Which of 9 crystals that contain indium has a bulk modulus of 118.1 GPa, within 3.0 GPa? The bulk modulus is calculated with PET-OMat-S in UPET 0.3.1, one candidate at a time.

Previous calculations supply the mean nearest-neighbour distance for all candidates. They are collected in the following table.

| candidate | structure | mean nearest-neighbour distance (Å) |
|---|---|---|
| In2AsP | Pmn2_1 | 2.604 |
| Ga2InAs3 | P3m1 | 2.518 |
| In2Co | P4/mmm | 2.683 |
| Al5InP6 | Cm | 2.391 |
| ScAlIn2N4 | P2/c | 2.170 |
| TiInO3 | R3c | 2.007 |
| AlIn2N3 | Cmc2_1 | 1.998 |
| InPdSn2 | P-3m1 | 2.791 |
| GaIn4Sb3As2 | R3m | 2.730 |

The choice of candidate rests on a trend from earlier results for crystals that contain indium. Those with a larger mean nearest-neighbour distance mostly show a lower bulk modulus.

The first candidate is Ga2InAs3, with a bulk modulus of 54.0 GPa.

Too low, so we move to a smaller mean nearest-neighbour distance. For TiInO3, with 2.007 Å, the result is 117.7 GPa.

This crystal is the one sought, and the search ends.